The question is which of 12 cadmium-doped crystals has a substitution energy of 1.5 eV, to within 0.2 eV. Candidates are calculated one after the other with PBE in the unnamed plane-wave code. The starting point is the change in volume per atom of each candidate, taken from earlier calculations. The table lists them.

\begin{tabular}{lrrr}
\hline
candidate & crystal structure & defect & change in volume (\%) \\
\hline
Tl6BiSb5 & P-4m2 & Cd-doped, cell of 24 atoms & -1.3 \\
MgRuSn4 & I4/mcm & Cd-doped, cell of 24 atoms & 0.8 \\
Li2AuP & P6\_3/mmc & Cd-doped, cell of 32 atoms & 1.6 \\
Zn3Ag3Sn2 & Pmm2 & Cd-doped, cell of 32 atoms & -0.3 \\
YInN2 & Imm2 & Cd-doped, cell of 32 atoms & -0.3 \\
TiAl6Pt2 & I4/mmm & Cd-doped, cell of 36 atoms & 1.0 \\
Sn4As3 & R-3m & Cd-doped, cell of 28 atoms & -1.0 \\
Cr4AlCuS8 & F-43m & Cd-doped, cell of 28 atoms & 2.3 \\
AlGaGeO5 & Pc & Cd-doped, cell of 32 atoms & 4.0 \\
Ni2AuSn & P4/mmm & Cd-doped, cell of 32 atoms & -0.2 \\
LuAl7Au3 & R-3c & Cd-doped, cell of 44 atoms & 0.8 \\
AlGa5N6 & P3m1 & Cd-doped, cell of 48 atoms & 1.5 \\
\hline
\end{tabular}

In cadmium-doped crystals, the substitution energy has mostly increased with the change in volume per atom in earlier results. The search relies on this tendency when choosing candidates.

1. First, Cd-doped Zn3Ag3Sn2 is examined. Its substitution energy is −0.3 eV.
2. Too low a value calls for a larger change in volume per atom. The candidate Cd-doped TiAl6Pt2, with 1.0 %, is calculated next and gives 1.4 eV.

With this result the sought crystal is found. The search is complete.